At which biaxial strain in the (001) plane does In6AsP5 (C222) have a density of 4.84 g/cm³? We accept a deviation of 0.01 g/cm³. The calculations use PET-OMAD-S in UPET 0.3.1. Only the settings 0, +1, +2 and +3 % can be used for the runs.

First we calculate at 0 %. This gives 4.92 g/cm³.

The current value is too high. Because stretching a crystal usually lowers its density, the next setting is +2 %. This run gives 4.84 g/cm³. The result is within the tolerance. The search is done.